A prescribed density for BaSrHf2O6 (Imm2) and the pressure required to reach it

Calculations with PBEsol, performed with Quantum ESPRESSO 7.5, are used to establish at which pressure the density of BaSrHf2O6 (Imm2) comes to 8.27 g/cm³ within 0.04 g/cm³. The settings open to calculation are restricted to 0, 5, 10 and 20 GPa.

A value of 8.05 g/cm³ results from the first run, at 0 GPa. The value obtained so far is too low. Since pressure raises the density, the next run is made at 5 GPa, which gives 8.29 g/cm³. This is within the tolerance, and the search ends. If the runs are interpolated, exactly 8.27 g/cm³ corresponds to about 4.58 GPa.